### Band gap among crystals that contain selenium

Our aim was to find a candidate among 13 crystals that contain selenium with a band gap within 0.030 eV of 0.787 eV. The calculations were done one crystal at a time in GPAW with PBEsol+D3. We did not relax the structures in this step. They had already been relaxed with PBE+D3(BJ).

For every candidate the mean atomic mass is already known, and we list it here.

```
candidate    structure  mean atomic mass (u)
Sb2Se3            Pnma                 96.09
BiSbTeSe2          R3m                123.26
Bi2Sb2Se3S3        R3m                 99.46
Al4Te2SeS         P3m1                 59.27
HgSnSe3           P3m1                111.24
GaSe             P-6m2                 74.35
HgSnTeSe           R3m                131.47
Ga2Tl2TeSe3       P3m1                114.09
In4Se3S           P3m1                 91.03
Sn2Se3S             Pm                 84.40
GaInSe2           P3m1                 85.62
Ga2In2TeSe3       P3m1                 91.70
In6Te2Se3S          Cm                101.09
```

Earlier results for crystals that contain selenium show that those with a higher mean atomic mass mostly have a smaller band gap. We used this to guide which candidate to try.

The first candidate is Ga2In2TeSe3, and its band gap comes out as 0.000 eV.

This is too low, so next we tried a crystal with a lower mean atomic mass: Al4Te2SeS, whose mean atomic mass is 59.27 u. It gives 0.799 eV.

That is close enough, so this is the one.